**Which of the crystals that contain silicon has the wanted minimum direct gap**

Which of 14 crystals that contain silicon has a minimum direct gap of 1.485 eV, within 0.200 eV? To find out, the minimum direct gap is calculated with WC in GPAW 26.7.0 for one candidate at a time. The geometries entering these calculations come from an earlier relaxation with PBEsol. Before the search begins, the mean atomic mass is known for all candidates. The values are listed below.

\begin{tabular}{lr}
\hline
candidate & mean atomic mass (u) \\
\hline
Fe2Si3 (P-4c2) & 39.2 \\
HfSi3O8 (R3m) & 32.6 \\
TiSi2O6 (C222) & 22.2 \\
ZrSi3O8 (C2) & 25.3 \\
Si2GeSnO8 (Imm2) & 31.3 \\
Si7Ge9 (Pm) & 53.1 \\
SiC2N4 (Pn-3m) & 15.4 \\
ZnSiAs2 (I-42d) & 60.8 \\
ZrTiSi2O8 (Pm) & 26.9 \\
SiO2 (fluorite) & 20.0 \\
Mg4SiPbO8 (F-43m) & 32.9 \\
SiGeSn2O8 (Cmmm) & 38.8 \\
SiGeN2O (P2\_1) & 28.9 \\
SiGeO4 (C222\_1) & 27.5 \\
\hline
\end{tabular}

Among crystals that contain silicon, a higher mean atomic mass mostly goes with a smaller minimum direct gap, as earlier results show. This tells us which candidates to try first.

1. The first candidate is HfSi3O8. Its minimum direct gap is 4.734 eV.
2. Too high. Following the rule of thumb, we move to a higher mean atomic mass and calculate Si7Ge9 (53.1 u), which gives 0.220 eV.
3. To raise the value, the next candidate is Fe2Si3, with a lower mean atomic mass, namely 39.2 u. Its result is 0.230 eV.
4. Too low. Following the rule of thumb, we move to a lower mean atomic mass and calculate Mg4SiPbO8 (32.9 u), which gives 1.817 eV.
5. This is too high, so the next candidate should have a higher mean atomic mass. We take SiGeSn2O8, with a mean atomic mass of 38.8 u, and obtain 1.399 eV.

The result agrees with the target within the tolerance, so the search ends with this crystal.